**Which of the crystals of space group P-3m1 has the volume per atom I am after**

Using PBE in VASP, I compute the volume per atom of one candidate after another among 13 crystals of space group P-3m1 until one is at 9.0 Å³ to within 0.8 Å³. Known beforehand for all candidates: the mean atomic mass, as follows.

<table>
<tr><th>candidate</th><th>mean atomic mass (u)</th></tr>
<tr><td>Pr4Hg</td><td>152.85</td></tr>
<tr><td>HoO3</td><td>53.23</td></tr>
<tr><td>Pb8H</td><td>184.29</td></tr>
<tr><td>PdPt2S6</td><td>76.55</td></tr>
<tr><td>In3Cl2</td><td>83.07</td></tr>
<tr><td>MgCd2O3</td><td>49.52</td></tr>
<tr><td>Sc3H2</td><td>27.38</td></tr>
<tr><td>Sc2Si3Se</td><td>42.19</td></tr>
<tr><td>Rb2H3</td><td>34.79</td></tr>
<tr><td>AlHF2</td><td>16.50</td></tr>
<tr><td>SrAl3O2</td><td>33.43</td></tr>
<tr><td>PtIr4</td><td>192.79</td></tr>
<tr><td>Ge2Br3</td><td>76.99</td></tr>
</table>

From what I have seen before for crystals of space group P-3m1, the mean atomic mass and the volume per atom tend to rise together. I pick candidates on that basis.

Starting with PtIr4, I get a volume per atom of 14.8 Å³. Above target. Next candidate: Pr4Hg, mean atomic mass 152.85 u, which is lower. It gives 34.5 Å³. Pr4Hg went the wrong way, contrary to the rule of thumb. Clearly the mean atomic mass is not the only factor. To bring the value down I chose AlHF2, whose mean atomic mass of 16.50 u is lower. Its result is 8.9 Å³. That matches 9.0 Å³ within tolerance, so I have my crystal.